The task is to find the share of Pd replaced by Ir at which the density of states near the Fermi level of NiPdSi (P-62m) reaches 0.27 states/eV per atom, within 0.01 states/eV per atom, using r2SCAN+rVV10 calculations in VASP. Relaxation of the crystal structures had been done beforehand with r2SCAN. Runs are possible at 0, 33.3, 66.7 and 100 % only, so the answer has to be one of these settings.

At 100 %, the first run yields 0.51 states/eV per atom. A value above the target came from the very first run, which used an extreme setting. Only the settings on the opposite side are left, and 66.7 % is tried next, giving 0.45 states/eV per atom.

The direction was right, the distance not. At 0 %, further on, the result is 0.26 states/eV per atom. That result lies close enough to 0.27 states/eV per atom, so no further run is needed. Exactly 0.27 states/eV per atom would, by interpolation between the runs, correspond to about 3.5 %.